The question is at which biaxial strain in the (0001) plane the volume per atom of MgS (P6_3mc) reaches 22.014 Å³, within 0.090 Å³. Calculations with PET-MAD-S 1.6 in UPET answer it. Runs could be performed at -3, -1.5, 0, +1.5 and +3 % and at no other settings.

The initial run at 0 % yields 22.705 Å³. It is known that stretching a crystal usually gives it more volume. As the current value is too high, the next run uses -3 % and gives 21.858 Å³. The results at -3 % and 0 % bracket the target. A run at -1.5 %, between the two, gives 22.288 Å³. The target of 22.014 Å³ lies between the results for the neighbouring settings -3 % and -1.5 %, yet neither comes within the tolerance. The closer is -3 %, with 21.858 Å³, and a straight line between the two results reaches the target at about -2.5 %.